Sought is the pressure at which TiN (rock salt) has a change in volume per atom of -1.6 %, within 0.1 %. Calculations with PBEsol in Quantum ESPRESSO are used. Calculations can be carried out only at 2.5, 5, 7.5 and 10 GPa.

Starting at 2.5 GPa, the result is -0.8 %. The opening run at the outermost setting gave too high a value. The search was accordingly continued on the only side left, with 5 GPa, for which -1.6 % was obtained. With this, -1.6 % is matched within the tolerance after two runs, and the search is closed.